### A search of crystals of space group Cmmm for a target longitudinal speed of sound

Here we search 10 crystals of space group Cmmm for one with a longitudinal speed of sound of 5.70 km/s, accepting a deviation of 0.20 km/s. The calculations, made one candidate at a time, use PET-OMAD-S in UPET. Before we begin, it is helpful to see the volume per atom of each candidate. The values in the table come from earlier calculations.

| candidate | volume per atom (Å³) |
|---|---|
| Li5Mg3 | 19.9 |
| Nb8C5N | 12.2 |
| ScHfCo4Si4 | 13.1 |
| V4C3O | 8.8 |
| TiMo3 | 15.3 |
| TiNbMo2 | 15.8 |
| Cs2InAgBr3Cl3 | 30.8 |
| SrZn4Cu | 17.2 |
| Si2GeSnO8 | 9.3 |
| Ti3NbN4 | 9.6 |

Within crystals of space group Cmmm, earlier results show that the longitudinal speed of sound is mostly lower when the volume per atom is larger. This observation guides the choice that follows.

For the first run we choose Ti3NbN4, and obtain 8.56 km/s.

Because this is too high, the next run is for Li5Mg3, a crystal with a larger volume per atom (19.9 Å³). It yields 5.77 km/s.

This crystal meets the target within the tolerance, which concludes the search.